Among 10 crystals of four elements, one with a shear modulus of 25 GPa, to within 2 GPa, is sought. Each candidate is calculated in turn with SevenNet-0 in SevenNet 0.13.0. Below is the formation energy of each candidate, taken from earlier calculations.

<table>
<tr><th>candidate</th><th>structure</th><th>formation energy (eV/atom)</th></tr>
<tr><td>CdSi2GeO7</td><td>C2</td><td>-2.155</td></tr>
<tr><td>LiYRhSb</td><td>F-43m</td><td>-0.789</td></tr>
<tr><td>VNiRu2Si2</td><td>Pmc2_1</td><td>-0.532</td></tr>
<tr><td>ScZnAlO4</td><td>R3m</td><td>-2.777</td></tr>
<tr><td>Ba3Ti2SnO9</td><td>P-3m1</td><td>-2.835</td></tr>
<tr><td>Ba2RuSnO6</td><td>P4/mmm</td><td>-1.988</td></tr>
<tr><td>SrZrRu2O6</td><td>Fm-3m</td><td>-1.442</td></tr>
<tr><td>Mn4Co8PbSb3</td><td>Pm-3m</td><td>-0.029</td></tr>
<tr><td>AlGaIn2Se6</td><td>Cm</td><td>-0.552</td></tr>
<tr><td>La2NbCrGe6</td><td>P-3m1</td><td>-0.587</td></tr>
</table>

Earlier results for crystals of four elements show that those with a higher formation energy mostly have a lower shear modulus. This trend guided the choice of candidates.

A first calculation for ScZnAlO4 yields 63 GPa. Too high, so the search moves to a higher formation energy. SrZrRu2O6, with -1.442 eV/atom, gives 24 GPa. The search ends with this crystal, which meets the target of 25 GPa after two runs.